Which of the films with (001) faces that contain oxygen has the wanted ionisation energy

The task is to find, among 14 films with (001) faces that contain oxygen, one with an ionisation energy of 7.847 eV, to within 0.200 eV. Each candidate is calculated separately with HSE06@PBE in GPAW. The crystal structures were relaxed beforehand with PBEsol, a different method from the one used for the values here.

For each candidate, the band gap is already known from previous calculations:

\begin{tabular}{lrrr}
\hline
candidate & crystal structure & film & band gap (eV) \\
\hline
CaO(001) & rock salt & 7.2 Å & 4.2 \\
SiO2(001) & P4\_12\_12 & 8.7 Å & 5.5 \\
BaO(001) & rock salt & 8.4 Å & 3.2 \\
Al2O3(001) & C2/m & 21.9 Å & 4.7 \\
ZrO2(001) & I4\_1/amd & 5.3 Å & 5.6 \\
AgAsO2(001) & C2 & 6.3 Å & 3.5 \\
Bi2O3(001) & Pccn & 5.6 Å & 2.5 \\
CaMoO4(001) & – & 8 Å, O at the surface & 5.2 \\
GeO2(001) & Pbcn & 4.8 Å & 5.3 \\
Ba2ZrO4(001) & I4/mmm & 6.7 Å & 4.0 \\
NbAlO4(001) & C2/m & 18.5 Å & 5.3 \\
SiGeN2O(001) & P2\_1 & 19.3 Å & 4.3 \\
KBrO4(001) & I4\_1/a & 13.0 Å & 5.2 \\
SiGeO4(001) & P-42\_1m & 11.2 Å & 2.9 \\
\hline
\end{tabular}

Within films with (001) faces that contain oxygen, the ionisation energy has mostly been higher where the band gap is larger, according to earlier results. This rule, limited to films with (001) faces that contain oxygen, steers the choice of candidates.

We begin with Bi2O3(001). Its ionisation energy comes out as 7.224 eV. That is too low, so the next candidate has a larger band gap: SiGeO4(001), with 2.9 eV. It gives 7.798 eV. With this result the search is complete, and this is the crystal that was looked for.